The goal is a substitution energy of 5.1 eV, within 0.1 eV. The candidates are 14 bismuth-doped crystals. We compute them one by one using PBE+D3(BJ) in VASP. From earlier calculations, we already know the change in volume per atom of each candidate. Here they are.

| candidate | crystal structure | defect | change in volume (%) |
|---|---|---|---|
| Pt3TeSe5 | P3m1 | Bi-doped, cell of 36 atoms | 1.506 |
| HfTiSe4 | P-3m1 | Bi-doped, cell of 24 atoms | 1.614 |
| TaNbSe3S | P3m1 | Bi-doped, cell of 36 atoms | 0.308 |
| VWS4 | P-6m2 | Bi-doped, cell of 24 atoms | 5.657 |
| NbTeS | P-6m2 | Bi-doped, cell of 24 atoms | 4.566 |
| HfTiTe2Se2 | P2/m | Bi-doped, cell of 24 atoms | 0.813 |
| In4TeSe2S | P3m1 | Bi-doped, cell of 32 atoms | -0.609 |
| ScSbTe2Se | R3m | Bi-doped, cell of 35 atoms | -0.597 |
| TiSnS4 | P-3m1 | Bi-doped, −1.2% biaxial strain in the (0001) plane, cell of 24 atoms | 1.486 |
| Te | P3_121 | Bi-doped, +1.2% biaxial strain in the (0001) plane, cell of 27 atoms | -0.707 |
| Pt4Te3Se5 | P3m1 | Bi-doped, cell of 36 atoms | 0.512 |
| Ga4Te3S | P3m1 | Bi-doped, cell of 32 atoms | 2.068 |
| TaSe2 | P6_3/mmc | Bi-doped, cell of 36 atoms | 0.638 |
| Ga4TeSe2S | P3m1 | Bi-doped, cell of 32 atoms | -0.280 |

Among bismuth-doped crystals, earlier results link the two properties. A larger change in volume per atom mostly comes with a higher substitution energy. That guides the next choice. We calculate Bi-doped Pt3TeSe5 first and get 0.3 eV. We fell short. So we pick Bi-doped VWS4, which has a larger change in volume per atom of 5.657 %. The result is 5.0 eV. That is close enough to the target. This crystal is the one, and it took two runs to find.